# Finding a crystal with a chosen work function among films that contain antimony

This search covers 11 films that contain antimony. The goal is a work function of 4.715 eV, within 0.030 eV. Candidates are calculated one at a time with PBEsol in VASP 6.6.1.

The mean nearest-neighbour distance of each candidate was calculated earlier. The next table gives these values.

<table>
<tr><th>candidate</th><th>crystal structure</th><th>film</th><th>mean nearest-neighbour distance (Å)</th></tr>
<tr><td>InCo2Sb(100)</td><td>C2/m</td><td>12.1 Å</td><td>2.5021</td></tr>
<tr><td>Hf3Sb2S3(10-11)</td><td>P-62m</td><td>10.0 Å</td><td>2.5752</td></tr>
<tr><td>AuSb2(001)</td><td>Pa-3</td><td>10.0 Å</td><td>2.7057</td></tr>
<tr><td>Os3Bi2Sb4(100)</td><td>–</td><td>9 Å, Bi at the surface</td><td>2.5915</td></tr>
<tr><td>CdAgSb(110)</td><td>half-Heusler</td><td>9.3 Å</td><td>2.8023</td></tr>
<tr><td>PtSb2(11-20)</td><td>P-3m1</td><td>9.8 Å</td><td>2.6292</td></tr>
<tr><td>In5Sb3As2(100)</td><td>–</td><td>14 Å, As at the surface</td><td>2.8547</td></tr>
<tr><td>TiGaSb(100)</td><td>Fdd2</td><td>6.6 Å</td><td>2.6669</td></tr>
<tr><td>AlNi2AuSb2(11-20)</td><td>R3m</td><td>8.3 Å</td><td>2.4875</td></tr>
<tr><td>LaInRh2Sb(100)</td><td>I4mm</td><td>4.4 Å</td><td>2.5808</td></tr>
<tr><td>ZrSb(001)</td><td>–</td><td>8 Å, Sb at the surface</td><td>2.8856</td></tr>
</table>

We know something about films that contain antimony from earlier results. When their mean nearest-neighbour distance rises, their work function mostly falls. So a candidate with a larger mean nearest-neighbour distance likely has a smaller work function. We begin with Os3Bi2Sb4(100), which gives 4.389 eV. We are below the target. Next is AlNi2AuSb2(11-20), with a smaller mean nearest-neighbour distance of 2.4875 Å. Its result is 4.720 eV. The value agrees with 4.715 eV within the tolerance. So this crystal is the one we wanted.